### Finding the thickness of a hydrogen-capped film with (001) faces that gives Si (diamond) a target ionisation energy

To find the thickness of a hydrogen-capped film with (001) faces that brings the ionisation energy of Si (diamond) to 5.459 eV (within 0.010 eV), I ran a series of LDA calculations with VASP. The settings available are 5.4, 6.8, 8.2 and 9.5 Å. No other values can be run.

At 9.5 Å the result is 5.170 eV. Since the opening run sat at an extreme of the available settings and fell short, there is only one direction left to go. The next choice is therefore 6.8 Å, which gives 5.349 eV. Right direction, not far enough yet. The run at 5.4 Å gives 5.453 eV. That is within the tolerance, so the search stops here.